## Setting the density of SiGe2SnO8 (Pm) through control of strain along [010] under uniaxial stress

The question addressed here is at which strain along [010] under uniaxial stress the density of SiGe2SnO8 (Pm) equals 6.05 g/cm³ to within 0.01 g/cm³. Calculations with rigid-ion Morse in LAMMPS 22 Jul 2025 are used to answer it. The available runs are restricted to the settings -4.5, -3, -1.5 and 0 %.

The first run, at 0 %, gives 5.98 g/cm³. It is known that stretching a crystal usually lowers its density. With the present value too low, the appropriate next setting is -3 %, and it gives 6.05 g/cm³. With this result the target of 6.05 g/cm³ is met within the tolerance, and the search ends.